Target minimum direct gap of HfSeS (C2/m) and the corresponding number of layers

The question is at which number of layers the minimum direct gap of HfSeS (C2/m) comes to 0.98 eV, within 0.01 eV. It was answered by calculations with r2SCAN+D3(BJ) using VASP. Only the values 1, 2, 3 and 5 layers can be sampled in the calculations.

The calculation at 2 layers, the first of the series, gave 1.05 eV. As the value was too high and the direction of change was not yet known, a second run was made at 1 layer. It gave 1.14 eV. The change moved away from the target. A run at 3 layers, on the opposite side, gave 1.01 eV. Since the last step approached the target without reaching it, the setting was moved further, to 5 layers, yielding 0.98 eV. This lies within the tolerance, and the search was ended after four runs.